**Determination of the share of S replaced by Se at which ZrS2 (P2_1/c) attains a target mean nearest-neighbour distance**

It was to be determined at which share of S replaced by Se the mean nearest-neighbour distance of ZrS2 (P2_1/c) comes to 2.6723 Å within 0.0050 Å. Calculations were performed with the unnamed code at the r2SCAN level. No runs can be carried out except at 0, 37.5, 62.5, 75 and 100 %.

The starting point was 62.5 %, for which 2.6329 Å was found. With the value below the target and only one run available, a second point was required. At 37.5 %, 2.5860 Å was obtained. A straight line through the last two runs reaches the target at about 84 %. The nearest available setting, 75 %, was used next and gave 2.6578 Å. The last step went in the right direction but not far enough. The next run was therefore made further on, at 100 %, and gave 2.6704 Å. The target of 2.6723 Å is thus met within the tolerance, and the search is ended after four runs.